The target is a substitution energy of -1.25 eV, within 0.09 eV, among 12 oxygen-doped crystals that contain nitrogen. Each candidate is calculated in turn with PBEsol, using Quantum ESPRESSO 7.5.

Known values of the change in volume per atom from earlier calculations are collected for all candidates here.

```
candidate  crystal structure                                                                defect  change in volume (%)
Ti2N                P4_2/mnm                                             O-doped, cell of 24 atoms                -0.095
GaAlN2                 P-4m2                                             O-doped, cell of 32 atoms                 0.886
GaN                 wurtzite  O-doped, −0.75% biaxial strain in the (0001) plane, cell of 36 atoms                 0.749
ZrHfN2                  Pmma                                             O-doped, cell of 32 atoms                 0.049
HfN              zinc blende                                             O-doped, cell of 32 atoms                -0.024
LaBN2                    P-1                                             O-doped, cell of 24 atoms                -0.152
Zr5HfCN5                P3m1                                             O-doped, cell of 36 atoms                 0.071
LaY2N3                 P-3m1                                             O-doped, cell of 24 atoms                -0.838
V3Ga3N8                  P-6                                             O-doped, cell of 28 atoms                 0.296
NbMoCN                  P3m1                                             O-doped, cell of 36 atoms                -0.258
TiN                   I4/mmm      O-doped, −1% biaxial strain in the (001) plane, cell of 32 atoms                 0.251
ZrTiN                 Pmn2_1                                             O-doped, cell of 24 atoms                -0.151
```

Within oxygen-doped crystals that contain nitrogen, earlier results link a larger change in volume per atom to a higher substitution energy in most cases, which guides the choice of candidates. The search opens with O-doped Ti2N, whose substitution energy comes out as -1.39 eV. With the result too low, O-doped HfN is chosen for its larger change in volume per atom of -0.024 %. It returns -1.27 eV. This crystal matches the target of -1.25 eV and is the one that was looked for. The search ends after two runs.